At which strain along [110] under uniaxial stress does the minimum direct gap of Mg2SeS (P4/mmm) come to 3.267 eV, within 0.004 eV? This question is answered here with HSE06@PBE calculations in GPAW 26.7.0. For the structures, I used geometries that had been relaxed earlier with PBEsol. Only the settings -1.5, -0.75, 0, +0.75 and +1.5 % were available for the runs.

Starting at 0 %, the calculation returns 3.260 eV. This value is lower than the target, and to find out which way to go a second run was made at -1.5 %, which gives 3.280 eV. According to a straight line through the last two points, the target lies at about -0.53 %. The nearest setting that can be used is -0.75 %, which gives 3.269 eV. This meets the target of 3.267 eV within the tolerance, which brought the search to an end.